At which pressure does the volume per atom of Mg2Si (antifluorite) reach 20.312 Å³, to within 0.090 Å³? Calculations with SCAN in GPAW answer this. No setting other than 0, 1.5, 3 and 4.5 GPa can be run.

The first run, at 1.5 GPa, gives 20.610 Å³. So far the result is too high. It is known that pressure lowers the volume per atom. The search therefore moves to 4.5 GPa, which gives 19.743 Å³.

A straight line through the two latest points meets the target at roughly 2.5 GPa. Next is 3 GPa, the nearest available, giving 20.152 Å³. Closest result: 3 GPa, at 20.152 Å³. It is still outside the tolerance. The target of 20.312 Å³ falls between the results for the neighbouring settings 1.5 GPa and 3 GPa, and a straight line between them reaches it at about 2.5 GPa. No setting fits.